## Screening crystals that contain indium for formation energy

Among 9 crystals that contain indium, one with a formation energy of -1.414 eV/atom within 0.060 eV/atom is sought. Candidates are calculated one after another using PBEsol in GPAW 26.7.0. Already known for all candidates is the mean atomic mass, shown in the table below.

| candidate | structure | mean atomic mass (u) |
|---|---|---|
| AlIn3O6 | R3 | 47 |
| In2CuAuSn6 | C2 | 120 |
| Lu6ZnInC2 | P4/mmm | 125 |
| AlGaIn2As4 | Pmm2 | 78 |
| YSc3AlInN6 | Pmm2 | 37 |
| Al3In3As2P4 | Cm | 58 |
| InCu | P4/mmm | 89 |
| AlGa2InSb4 | P222_1 | 96 |
| InAu2Bi | P-6m2 | 179 |

Earlier results for crystals that contain indium show that those with a higher mean atomic mass mostly have a higher formation energy. This trend guides the choice of candidates.

The search begins with InAu2Bi, whose formation energy comes out as -0.150 eV/atom. A result above the target calls for a crystal with a lower mean atomic mass. The next candidate, AlGa2InSb4 (96 u), gives 0.014 eV/atom. The calculation for AlGa2InSb4 contradicts the rule of thumb, moving the result away from the target. Other factors besides the mean atomic mass play a role, and the search continues. As the result exceeds the target, the next candidate has a lower mean atomic mass. This is YSc3AlInN6, at 37 u, which gives -1.402 eV/atom. This crystal is therefore the one sought, and the search ends.